We require the biaxial strain in the (010) plane that brings the strain normal to the plane of SnO2 (Pbcn) to 2.2 % (tolerance 0.2 %). Runs were made with SIESTA at the LDA level. The settings that can be calculated are -2, -1, +1 and +2 %. Values in between cannot be run.

Starting at +2 %, the value obtained is -1.8 %.
It is known that a crystal that is stretched in a plane usually gets thinner across it. As the present value is too low, the next run uses -1 %, which returns 1.1 %.
Drawing a straight line through the two most recent results puts the target near -2.1 %. At -2 %, the closest available setting, the result is 2.3 %.
That lies within tolerance, and no further runs are needed.